Target median optical transition energy 13.14 eV, tolerance 0.30 eV, among 9 crystals of three elements. Calculations one candidate at a time, LDA in Elk. The crystal structures were relaxed beforehand with HSE06. Known band gap per candidate, taken from previous calculations:

| candidate | band gap (eV) |
|---|---|
| Ca4H7F (P-43m) | 0.773 |
| CaHF (half-Heusler) | 4.339 |
| Ba2SnO4 (I4/mmm) | 2.731 |
| CaAg2S2 (P-3m1) | 0.611 |
| RbCdF3 (cubic perovskite) | 2.873 |
| Ca4H3F5 (P-43m) | 4.492 |
| MgSiO3 (R-3) | 6.190 |
| NaCdF3 (cubic perovskite) | 2.349 |
| Ge3PbTe4 (R3m) | 0.502 |

Among crystals of three elements, those with a larger band gap have mostly had a higher median optical transition energy in earlier results. The choice follows this trend.

First candidate: CaHF, with a median optical transition energy of 8.17 eV. Since the value is below the target, MgSiO3 follows, with its larger band gap of 6.190 eV. It gives 12.98 eV. MgSiO3 meets the target with 12.98 eV, after two runs.